## A search of crystals of four elements for a chosen transverse speed of sound

The aim is to identify, among 11 crystals of four elements, a crystal with a transverse speed of sound of 3.27 km/s within 0.05 km/s, calculating the transverse speed of sound of one candidate after another with r2SCAN in VASP.

The following table lists the candidates with the mean atomic mass of each, taken as known.

<table>
<tr><th>candidate</th><th>structure</th><th>mean atomic mass (u)</th></tr>
<tr><td>AlInBiP</td><td>P3m1</td><td>95</td></tr>
<tr><td>Ca6AuSiN2</td><td>Fm-3m</td><td>49</td></tr>
<tr><td>Al3BiSbAs</td><td>P3m1</td><td>81</td></tr>
<tr><td>AlGaIn2P4</td><td>Pm</td><td>56</td></tr>
<tr><td>Al4SbAs2P</td><td>Pmm2</td><td>51</td></tr>
<tr><td>AlCdPS</td><td>R3m</td><td>51</td></tr>
<tr><td>SiGeSn2O8</td><td>I-4m2</td><td>39</td></tr>
<tr><td>GaIn2As2P</td><td>I-4m2</td><td>80</td></tr>
<tr><td>GaIn2AsP2</td><td>P3m1</td><td>73</td></tr>
<tr><td>BaSrNb2O6</td><td>Fm-3m</td><td>51</td></tr>
<tr><td>Sr2LuFeO6</td><td>Fm-3m</td><td>50</td></tr>
</table>

The choice is guided by earlier results for crystals of four elements, in which the transverse speed of sound mostly falls as the mean atomic mass rises.

The crystal Sr2LuFeO6 comes first, and its transverse speed of sound turns out to be 3.58 km/s. The value is too high, which points to a higher mean atomic mass. The next choice, AlGaIn2P4 at 56 u, yields 3.22 km/s. This meets the target of 3.27 km/s within the tolerance, so this crystal is the match, after two runs.